Searching sheets that contain hydrogen for a given energy above the bulk

Aim: among 8 sheets that contain hydrogen, find one with an energy above the bulk of 0.63 J/m², within 0.02 J/m². Candidates are calculated one by one with r2SCAN+rVV10 in VASP. From earlier calculations, the candidates have the following values of layer spacing.

```
candidate	form	layer spacing (Å)
CdH2O2	2 layers	4.58
CoH2O2	4 layers	4.54
NiH2O2	3 layers	4.47
FeH2O2	2 layers	4.47
MgH2O2	2 layers	4.60
SiH	2 layers	5.02
GeH	2 layers	5.02
SnPHO3	2 layers	6.08
```

Earlier results suggest a rule for sheets that contain hydrogen. Those with a larger layer spacing mostly show a lower energy above the bulk, and the next candidate is picked accordingly.

For FeH2O2, the first candidate, the energy above the bulk is 0.72 J/m². Above the target, so the search moves to a larger layer spacing. MgH2O2, with 4.60 Å, gives 0.61 J/m². The crystal matches the target of 0.63 J/m², so no further crystals need checking.